A formation energy of -0.624 eV/atom, within 0.020 eV/atom, is the target. The 9 candidates are crystals of space group R3 that contain sulfur, and each is calculated individually with PET-OMat-S in UPET 0.3.1.

The table below lists the volume per atom for each candidate. The values come from earlier calculations.

| candidate | volume per atom (Å³) |
|---|---|
| Y3Au3SeS5 | 25.155 |
| Mg2ZrSnS6 | 21.587 |
| AlGa2InS6 | 19.466 |
| MgTiBi2S6 | 23.186 |
| Li2CrGeS6 | 18.420 |
| Sc3AlGa4S12 | 19.808 |
| Ca2NbAlS6 | 23.814 |
| Fe4Te3S5 | 15.828 |
| TiNiBi2S6 | 21.624 |

The choice of candidates rests on earlier results for crystals of space group R3 that contain sulfur. In these, the formation energy is mostly lower where the volume per atom is larger. Beginning with Li2CrGeS6, the calculated formation energy is -0.469 eV/atom. Since the result lies above the target, a crystal with a larger volume per atom is taken next: Sc3AlGa4S12, at 19.808 Å³, which gives -1.044 eV/atom. A straight line through the last two results puts the target at a volume per atom of about 18.794 Å³. Of the crystals left, AlGa2InS6 comes nearest (19.466 Å³) and gives -0.614 eV/atom. This crystal is therefore the one that was sought.